Finding the pressure that gives LaHO (Fddd) a chosen change in volume per atom

For LaHO (Fddd), a change in volume per atom of −10.85 % is targeted, with a tolerance of 0.40 %. The pressure is varied, and each setting is calculated with PBE in the unnamed plane-wave code. Runs could be carried out at 3, 6, 9 and 12 GPa and at no other setting.

Starting at 6 GPa, the calculation returns −6.22 %. Since the value is too high and one run gives no direction, the next run is at 3 GPa. It yields −3.34 %. A linear estimate puts the target at roughly 10.8 GPa. The nearest setting, 12 GPa, gives −11.07 %. The result meets the target of −10.85 % within the tolerance. No further run is needed, and the search ends after three runs.